### Choosing from crystals of space group P4/mmm by volume per atom

The target is a volume per atom of 9.13 Å³, within 1.00 Å³, among 14 crystals of space group P4/mmm. Each candidate's volume per atom is calculated in turn with PBE in VASP 6.6.1.

The mean atomic mass of each candidate is already known and is listed below.

| candidate | mean atomic mass (u) |
|---|---|
| Ti2TaAlRu4 | 88.49 |
| Al5AgWMo | 65.32 |
| NbInPb2O6 | 71.81 |
| K2InAuI6 | 115.14 |
| NbIr | 142.56 |
| Mn3Fe4Pt | 72.91 |
| Sr2TiMoO6 | 41.51 |
| AgRh | 105.39 |
| SrZr2SnO6 | 48.48 |
| Cs2HgPbBr6 | 115.30 |
| Sr2VCrO6 | 37.42 |
| NbV3C4 | 36.72 |
| Ba3TaSn2O9 | 64.96 |
| RbLaTi2O6 | 41.61 |

In earlier results for crystals of space group P4/mmm, the volume per atom was mostly larger where the mean atomic mass was higher. I took this as the guide for the search.

1. The first candidate is Sr2VCrO6, with a volume per atom of 11.51 Å³.
2. Above the target. NbV3C4 has a lower mean atomic mass, 36.72 u, and gives 9.67 Å³.

This is the crystal in question. The search is finished after two runs.